The question here is at which pressure the band gap of SiO2 (P3_121) reaches 6.32 eV, within 0.03 eV. I answered it with PBE calculations in VASP. Only a fixed set of settings could be run, namely 0, 3, 6 and 12 GPa.

At 6 GPa, the first calculation yielded 6.05 eV.

The value was too low. Since one run alone does not indicate the direction, a second run followed at 3 GPa, giving 5.88 eV.

According to a linear estimate, the target lies at about 10.8 GPa. The run at 12 GPa, as close to this as the settings allow, gave 6.32 eV.

The result meets the target of 6.32 eV within the tolerance, which ended the search after three runs.